## Biaxial strain in the (010) plane needed for a chosen mean nearest-neighbour distance in TaMo3S8 (Imm2)

We look for the biaxial strain in the (010) plane at which TaMo3S8 (Imm2) has a mean nearest-neighbour distance of 2.411 Å, within 0.001 Å. The runs use r2SCAN+D3(BJ) in VASP. The search is limited to -2.25, -1.5, -0.75 and 0 %. Runs at other settings are not possible.

We start at -0.75 %. The result is 2.406 Å.
Because stretching a crystal usually moves its atoms apart, a result that is too low calls for a move toward 0 %. That run gives 2.411 Å.
This lies within the tolerance of the target. The search took two runs.